Runs with PBE in GPAW were made to find the pressure at which BaLa2TiO6 (R32) had a band gap of 2.20 eV, within 0.01 eV. Only the settings 0, 2, 4 and 8 GPa were available for the runs.

Starting at 2 GPa, the calculated value was 2.23 eV.

As the value exceeded the target and one run could not show the direction, a second run was made at 0 GPa. It returned 2.27 eV.

The last two runs, joined by a straight line, pointed to about 3.5 GPa. At 4 GPa, the closest available setting, the result was 2.20 eV.

The result lay close enough to the target of 2.20 eV, so the search stopped here.